# Shear modulus as a criterion for choosing among crystals that contain titanium

The aim is to identify, among 11 crystals that contain titanium, a crystal with a shear modulus within 4.00 GPa of 80.05 GPa. The shear modulus is obtained with PET-MAD-S 1.6 in UPET for a single candidate at a time.

Listed below is the volume per atom of each candidate, as found in earlier calculations.

| candidate | structure | volume per atom (Å³) |
|---|---|---|
| HfTi2N3 | I4/mmm | 10.4 |
| Ti2Nb2CN3 | Cmmm | 10.4 |
| TiTaMo2 | Heusler | 16.4 |
| Ti3MoC4 | I4/mmm | 10.2 |
| TiTaAl4 | Amm2 | 15.7 |
| TiPN3 | Amm2 | 12.9 |
| Ti2AlCu | P2_1/m | 15.2 |
| MgTiB4 | Immm | 9.0 |
| MgTiB4 | P6/mmm | 8.9 |
| Ti3Al11W2 | P4mm | 15.3 |
| Ti3AlGe2 | P6_3/mmc | 17.7 |

The choice follows a trend seen in earlier results for crystals that contain titanium, in which a larger volume per atom mostly goes with a lower shear modulus.

HfTi2N3 is calculated first and gives 146.86 GPa.

A larger volume per atom is called for, as the last value was too high. For Ti2AlCu, with a volume per atom of 15.2 Å³, the calculation gives 51.29 GPa.

According to a linear estimate, a volume per atom of approximately 13.8 Å³ should meet the target. The nearest of the remaining crystals is TiPN3, whose volume per atom is 12.9 Å³, and the calculation gives 77.85 GPa.

Since this result is within the tolerance, the crystal in question is the one looked for.